The question addressed is which of 11 crystals that contain zirconium has a minimum direct gap of 1.014 eV, within 0.100 eV. The minimum direct gap is calculated one candidate at a time with PBE in CP2K. Prior to these calculations, all structures were relaxed with PBE+D3(BJ).

Known values of the mean atomic mass are available for every candidate, as listed here.

| candidate | mean atomic mass (u) |
|---|---|
| ZrCl4 (P2/c) | 46.6 |
| ZrPbN2 (P3m1) | 81.6 |
| ZrHfSe4 (C2/m) | 97.6 |
| ZrPtSe2S2 (P2/m) | 84.7 |
| ZrS2 (P6_3mc) | 51.8 |
| ZrSnSe4 (P-3m1) | 87.6 |
| ZrHfBr8 (P2) | 90.9 |
| ZrO2 (CdI2 type) | 41.1 |
| ZrTiO4 (P-3m1) | 33.8 |
| ZrHf3S8 (C2/m) | 73.6 |
| ZrHfSe2S2 (Cm) | 82.0 |

Among crystals that contain zirconium, a higher mean atomic mass has mostly been found together with a smaller minimum direct gap in earlier results. The choice of the next candidate is guided by this.

A first calculation was made for ZrPtSe2S2, giving 0.573 eV.

Since the result was too low, ZrPbN2 was chosen next for its lower mean atomic mass of 81.6 u. A value of 0.949 eV was obtained.

The result matches the target, 1.014 eV, and this crystal is accepted. The search is completed after two runs.